At which thickness of a film with (010) faces does the minimum direct gap of Ag2S (Cmcm) reach 1.568 eV, within 0.060 eV? We answer this with PBEsol calculations in GPAW. Only the settings 3.5, 6.9, 10.4 and 13.9 Å can be computed, and the search is restricted to them.

The first run, at 10.4 Å, gives 1.119 eV. The result falls short of the target. To find the direction, we run at 3.5 Å and obtain 2.186 eV. The results at 3.5 Å and 10.4 Å bracket the target. A run at 6.9 Å, between the two, yields 1.532 eV. That meets the target of 1.568 eV within the tolerance. The search ends after three runs.